# The biaxial strain in the (001) plane that gives TaNbP2 (Imm2) a chosen volume per atom

The aim is to find the biaxial strain in the (001) plane at which the volume per atom of TaNbP2 (Imm2) reaches 16.06 Å³, within 0.03 Å³. Calculations with PBE in VASP answer this. The set of possible settings was limited to -1.6, -0.8, 0, +0.8 and +1.6 %.

At 0 %, the calculation yields 15.93 Å³. The result so far is too low. It is known that stretching a crystal usually gives it more volume. The next run therefore uses +0.8 %. It gives 16.08 Å³. This is close enough to the target value of 16.06 Å³. The search therefore ends. By interpolation, the setting for exactly 16.06 Å³ is about +0.693 %.